We look for the biaxial strain in the plane normal to [001] that brings the volume per atom of BN (P6_3/mmc) to 8.65 Å³, allowing a tolerance of 0.02 Å³. The calculations use PBE+D3(BJ) in the unnamed code. Since calculations could be done at -2.4, -1.8, -0.6 and 0 % only, the question must be answered among these values.

At 0 %, the starting point, the result is 9.00 Å³. The value so far is too high. Since stretching a crystal usually gives it more volume, the next setting to try is −0.6 %, which gives 8.88 Å³.

The linear estimate from the last two runs is about −1.75 %. The nearest setting we can use is −1.8 %, giving 8.65 Å³. We have thus reached 8.65 Å³ within the tolerance, and the search finishes here.